## Tuning the density of Ta4NbVN6 (P-6) through the pressure

For Ta4NbVN6 (P-6), the pressure is to be found at which the density comes to 12.358 g/cm³, with a tolerance of 0.010 g/cm³. The runs are done with PBEsol in VASP. Only the settings 0, 2.5, 5 and 7.5 GPa can be used for the runs.

The first run is made at 0 GPa, and 12.076 g/cm³ is obtained. Because pressure raises the density, a value that is too low indicates on which side the next setting should lie. The setting 2.5 GPa was taken and yielded 12.172 g/cm³. About 7.3 GPa is obtained as a linear estimate from the last two runs. 7.5 GPa is the nearest setting available, and 12.356 g/cm³ is found there. The target of 12.358 g/cm³ is reached within the tolerance. No further settings were tried.